On finding a specified effective hole mass among crystals of three elements

Calculations with PBEsol+D3(BJ) in GPAW 26.7.0 are used to find, among 8 crystals of three elements, one with an effective hole mass of 1.77 mₑ within 0.03 mₑ. Each calculation treats a single candidate. The structures used here are those obtained earlier by relaxation with PBE. From earlier calculations, the minimum direct gap of the candidates is as follows.

| candidate | minimum direct gap (eV) |
|---|---|
| AlGa5N6 (Cm) | 2.09 |
| Ag2ICl (R-3m) | 0.47 |
| Na4BrCl3 (I4/mmm) | 4.52 |
| Al4B3P7 (Cm) | 0.81 |
| Na4SnS4 (P-42_1c) | 1.97 |
| AlInP2 (P-4m2) | 1.51 |
| Ga5InP6 (Cm) | 1.02 |
| SrMg2As2 (P-3m1) | 1.39 |

Within crystals of three elements, those with a larger minimum direct gap have in earlier results mostly shown a larger effective hole mass. The next candidate is chosen with this in mind.

The search begins with AlGa5N6. Its effective hole mass is 0.44 mₑ. Being below the target, the result points to a crystal with a larger minimum direct gap. For Na4BrCl3, with 4.52 eV, the calculation gives 1.78 mₑ. The crystal thus meets the target of 1.77 mₑ, and no further candidate is examined.